# Searching films that contain thorium for a wanted surface energy

Which crystal should we pick? The candidates are 14 films that contain thorium. The goal is a surface energy of 0.992 J/m², within 0.040 J/m². We compute the surface energy of each candidate separately, with r2SCAN in the unnamed plane-wave code. From earlier calculations, we have the following values of mean nearest-neighbour distance.

```
candidate       crystal structure    film  mean nearest-neighbour distance (Å)
ThLuAl6(11-20)              P-6m2  12.6 Å                               2.7965
ThRu2Ge2(100)              I4/mmm   6.4 Å                               2.5589
Th2SiGe(010)               Pmc2_1   5.9 Å                               2.8258
Th3LaZn2(110)                Fmm2   7.3 Å                               2.9905
ThPdSn(110)          half-Heusler  11.9 Å                               2.8298
ThCu2(10-11)               P6/mmm  10.1 Å                               2.6258
ThB6(311)                   Pm-3m   3.7 Å                               1.8107
ThAgPO(100)                P4/nmm   7.9 Å                               2.4116
Th2CeO6(001)                 Immm  17.5 Å                               2.3385
ThGa4Co(110)                 Cmcm  11.9 Å                               2.5361
ThPd2Si2(100)              I4/mmm   4.2 Å                               2.5396
ThCu2Si2(100)              I4/mmm   6.1 Å                               2.5018
Th2Al(101)                 I4/mcm   9.0 Å                               3.0605
ThHg2(11-20)             P6_3/mmc   4.8 Å                               3.2147
```

For films that contain thorium, past results show a trend. When the mean nearest-neighbour distance is larger, the surface energy is mostly lower. We let this guide the search.

We begin with ThRu2Ge2(100). Its calculated surface energy is 2.035 J/m². Above the target, so the next candidate should have a larger mean nearest-neighbour distance. ThHg2(11-20), at 3.2147 Å, gives 0.998 J/m². We have found the crystal we were looking for. The search is over.